# Finding the biaxial strain in the (0001) plane that gives NaLiNb2O6 (R3) a target strain normal to the plane

We look for the biaxial strain in the (0001) plane at which NaLiNb2O6 (R3) has a strain normal to the plane of -1.0 %, within 0.1 %, and run CHGNet 0.3.0 calculations in the chgnet package to find it. For this question, the data set offers runs at -2, -1, +1 and +2 % and nowhere else.

The first run, at -2 %, gives 1.4 %. So far the result is too high. Because a crystal that is stretched in a plane usually gets thinner across it, the next run uses +1 % and obtains -0.5 %.

The last two runs, joined by a straight line, point to about +1.8 %. The closest available setting, +2 %, gives -0.9 %. This lies within the tolerance, so the search stops.